The aim was a strain normal to the plane of 0.60 % for Hf3Ti2Ga3 (P6_3/mcm), within 0.09 %, by varying the biaxial strain in the (0001) plane. Calculations used PET-OMat-S in UPET 0.3.1. Only -1.6, -0.8, +0.8 and +1.6 % are available as settings for the runs.

The run at +1.6 % gives -0.96 %. The current result is too low. Because a crystal that is stretched in a plane usually gets thinner across it, the search moved to +0.8 %, which gave -0.46 %. A straight line through the last two runs reaches the target at about -0.90 %. The nearest available setting is -0.8 %, which gives 0.44 %. We went further in the same direction, to -1.6 %. This gives 0.87 %. The target of 0.60 % lies between the results for -1.6 % and -0.8 %. These settings are neighbours. Neither result is within the tolerance, so the search ends without a match. The closest result, 0.44 %, came from -0.8 %. Interpolating linearly between the two gives about -1.10 %.